We want the pressure at which the mean nearest-neighbour distance of Zn4CdTe5 (I-4m2) reaches 2.6387 Å, within 0.0040 Å. PBE+D4 calculations in CP2K 2026.2 answer this. Only a fixed set of settings is available: 0, 2, 4 and 6 GPa.

Run one uses 0 GPa and yields 2.6707 Å. Physics points the way here: pressure usually brings the atoms closer together. With the value too high, we pick 2 GPa. The result is 2.6367 Å. We are within the tolerance now, and the search stops after two runs. An interpolation gives about 1.88 GPa for exactly 2.6387 Å.